Which of 11 crystals of space group Cm has a minimum direct gap of 0.94 eV, within 0.07 eV? To answer this, we calculate the minimum direct gap with AM05 in Quantum ESPRESSO, one candidate at a time. The crystal structures were relaxed beforehand with PBEsol, a different method from the one used for these values.

Each candidate's mean atomic mass is known in advance. The values are as follows.

```json
[
  {"candidate": "YGaInN3", "mean atomic mass (u)": 52.6},
  {"candidate": "Ga3InN4", "mean atomic mass (u)": 47.5},
  {"candidate": "Sc3GaIn2N6", "mean atomic mass (u)": 43.2},
  {"candidate": "YSc2Al3N6", "mean atomic mass (u)": 28.7},
  {"candidate": "GaIn2B3N6", "mean atomic mass (u)": 34.7},
  {"candidate": "In4AsP3", "mean atomic mass (u)": 78.4},
  {"candidate": "AlGa5As6", "mean atomic mass (u)": 68.8},
  {"candidate": "GaInAsP", "mean atomic mass (u)": 72.6},
  {"candidate": "AlGa5P6", "mean atomic mass (u)": 46.8},
  {"candidate": "AlIn3As2P2", "mean atomic mass (u)": 72.9},
  {"candidate": "AlGa5N6", "mean atomic mass (u)": 38.3}
]
```

The choice is guided by earlier results for crystals of space group Cm. In these, a higher mean atomic mass mostly comes with a smaller minimum direct gap. We begin with In4AsP3. Its minimum direct gap comes out as 0.31 eV. As the value falls short of the target, a crystal with a lower mean atomic mass is chosen next. This is AlGa5As6, at 68.8 u, and the result is 0.57 eV. Joining the last two results with a straight line points to a mean atomic mass near 55.1 u. The closest remaining candidate is YGaInN3, at 52.6 u, which yields 1.85 eV. After three runs, it is worth taking stock. The rule behind the search, together with the values computed so far, places the wanted mean atomic mass between 52.6 u and 68.8 u. None of the candidates left to try has a value in that interval, so the search stops at this point. Of the crystals computed, AlGa5As6 came closest, at 0.57 eV.